Calculations with PBE in GPAW are used to determine the pressure at which Si3SnO8 (Fmm2) has a volume per atom of 19.78 Å³, to within 0.05 Å³. No settings other than 0, 1, 2, 3 and 4 GPa were considered in the runs.

A first calculation at 0 GPa gives a value of 20.53 Å³. The current value is too high, and the physics offers a clear guide here: pressure lowers the volume per atom. Following this, the search turns to 1 GPa, where the value is 20.31 Å³. Fitting a straight line to the last two results gives an estimate of about 3.4 GPa. The nearest available choice is 3 GPa, where the calculation returns 19.88 Å³. The direction was correct, though the step was not large enough. At 4 GPa, further on, the value is 19.64 Å³. Between the adjacent settings 3 GPa and 4 GPa, the results enclose the target of 19.78 Å³, but each lies outside the tolerance, so no setting qualifies. The closest result, 19.88 Å³, comes from 3 GPa. A linear estimate puts the crossing at about 3.4 GPa.

The following table summarizes each of the runs described above, in order of execution.

| pressure (GPa) | volume per atom (Å³) |
|---|---|
| 0 | 20.53 |
| 1 | 20.31 |
| 3 | 19.88 |
| 4 | 19.64 |